Goal for YSc2InO6 (R32): find the pressure that gives a band gap of 2.324 eV, to within 0.005 eV. Runs are done in GPAW 26.7.0 at the PBEsol level. Calculations are limited to 0, 4, 8 and 16 GPa.

Run 1, at 0 GPa, yields 2.228 eV. Too low on the first run, which already used an extreme setting. The remaining choices all lie on one side. Trying 8 GPa: 2.283 eV. Straight-line estimate: 14.0 GPa. The run at 16 GPa, nearest to it, yields 2.326 eV. This meets the target of 2.324 eV. Search ends.